This entry tracks a search for the shear strain between [0001] and [11-20] that brings the mean nearest-neighbour distance of BiFeO3 (R3c) to 1.999 Å, within 0.001 Å, using PBEsol calculations in the unnamed code. Bear in mind that we can only look at 0, +1.8, +3.6 and +5.4 %, since those are the settings for which runs can be done here.

Starting from 0 %, the first result is 2.007 Å. The first run sat at one end of the available settings and its value came out too high. That leaves only the settings on one side, so the next run uses +1.8 %, which gives 2.005 Å. The change went the right way but too little. Pushing on to +3.6 % gives 2.002 Å. From the last two runs, a linear estimate places the target at about +5.4 %. At +5.4 %, the closest available setting, the result is 1.999 Å. With 1.999 Å at +5.4 %, the target of 1.999 Å is met. In total the search used four runs.